**Matching a prescribed defect formation energy within a set of germanium vacancies in crystals that contain oxygen**

Among 11 germanium vacancies in crystals that contain oxygen, we search for one with a defect formation energy of 11.53 eV within 0.09 eV. Candidates are computed one by one using SevenNet-0 in SevenNet. From earlier calculations, the outward shift of the neighbours of every candidate is already known and is given in the following table.

| candidate | crystal structure | defect | mean outward shift of neighbours (Å) |
|---|---|---|---|
| ZrHfGe2O8 | P422 | Ge vacancy, cell of 23 atoms | 0.178 |
| ZnCdGe2O6 | R3 | Ge vacancy (site 1 of 2), cell of 39 atoms | 0.291 |
| MgZnGe2O6 | R3 | Ge vacancy (site 1 of 2), cell of 39 atoms | 0.246 |
| ZrHfTiGeO8 | I-4 | Ge vacancy, cell of 59 atoms | 0.192 |
| Si2GeO6 | C2 | Ge vacancy, cell of 35 atoms | −0.058 |
| ZnGeO3 | R-3 | Ge vacancy, cell of 39 atoms | 0.229 |
| GeO2 | P4_2/mnm | Ge vacancy, cell of 23 atoms | 0.079 |
| SiGe3O8 | C2/m | Ge vacancy (site 1 of 2), cell of 47 atoms | 0.066 |
| Mg2SiGeO6 | R3 | Ge vacancy, cell of 39 atoms | 0.167 |
| SiGeO4 | Cmmm | Ge vacancy, cell of 23 atoms | 0.083 |
| MgGeO3 | R32 | Ge vacancy, cell of 39 atoms | 0.207 |

Guided by earlier results for germanium vacancies in crystals that contain oxygen, in which a larger outward shift of the neighbours mostly accompanies a lower defect formation energy, the search picks candidates accordingly.

Starting with the Ge vacancy in GeO2 yields 6.47 eV. A smaller outward shift of the neighbours is needed, and the Ge vacancy in Si2GeO6 (−0.058 Å) is calculated next, returning 12.51 eV. Since the value is too high, the Ge vacancy in SiGe3O8 is tried next, having a larger outward shift of the neighbours of 0.066 Å. It yields 11.53 eV. Matching the target of 11.53 eV, this crystal is the one sought, found after three runs.